To determine the biaxial strain in the (0001) plane at which Cr2Mo4CN5 (P3m1) attains a mean nearest-neighbour distance of 2.112 Å, within 0.001 Å, a series of SevenNet-0 calculations was carried out in SevenNet 0.13.0. Calculations are available only at -3.6, -2.4, -1.2 and 0 %, so the search is confined to these settings.

Starting at 0 %, the calculation gives 2.126 Å. Because stretching a crystal usually moves its atoms apart, a result that is too high points to the side of the range where −1.2 % lies, and the run at that setting gave 2.122 Å. A linear estimate based on the two most recent runs places the target near −4.2 %, so the next calculation is made at −3.6 %, the closest available setting. It yields 2.101 Å. According to a linear estimate from the last two runs, the target lies near −2.3 %. At −2.4 %, the nearest setting available, the calculation yields 2.112 Å. This lies within the tolerance, and the search ended there.